Sought: a crystal among 15 crystals of three elements whose effective hole mass is 2.0 mₑ, within 0.1 mₑ. The effective hole mass is obtained with PBE in Quantum ESPRESSO, for one candidate at a time.

The band gap of each candidate, known from earlier calculations, is listed in the following table.

```
candidate     structure  band gap (eV)
BiSbO4           I4_1/a          2.263
Ti3SnO8             R-3          1.621
ZrHfO4          P-42_1m          3.772
Cd5Se4S             R3m          0.511
CsGeI3              R3m          1.012
HfNiSi     half-Heusler          0.688
SnSiO4           C222_1          2.961
Y2SeO2            P-3m1          2.155
BPC2             P222_1          0.795
Ti2Si3C5            R3m          1.008
Ba2TeO             R-3m          1.060
Mg5ZnSe6           Cmmm          0.619
Sr2H3I            P-3m1          2.095
Al5As2P3           Imm2          1.467
Sc2Zn2O5       P6_3/mmc          2.494
```

Earlier results for crystals of three elements show that those with a larger band gap mostly have a larger effective hole mass. This was used to guide the choice of candidates.

The calculation for the first candidate, Ba2TeO, yields 0.5 mₑ.

Since the value is too low, a candidate with a larger band gap is chosen. Sc2Zn2O5 (2.494 eV) gives 0.9 mₑ.

A crystal with a larger band gap is required, as the last value is too low. ZrHfO4, whose band gap is 3.772 eV, yields 2.0 mₑ.

The target of 2.0 mₑ is matched within the tolerance by this crystal, and the search was closed after three runs.